### On the share of Na replaced by K required for a given volume per atom of NaH (rock salt)

This section seeks the share of Na replaced by K that brings the volume per atom of NaH (rock salt) to 20.33 Å³ within 0.40 Å³, using a series of PBEsol calculations in VASP 6.6.1. The set of settings at which calculations were possible is limited to 0, 25, 50, 75 and 100 %.

The search begins at 50 %, where the value obtained is 18.27 Å³. The result falls short of the target, but one run alone does not show which way to move. A second run at 25 % gives 16.16 Å³. The last two results, joined by a straight line, indicate a setting of about 74 %. The next run uses the closest available value, 75 %, and gives 20.19 Å³. The target is thus reached within the tolerance, and the search ends here.

The following table gathers the runs described in this section, listed in the order in which they were performed.

```
share replaced (%),volume per atom (Å³)
50,18.27
25,16.16
75,20.19
```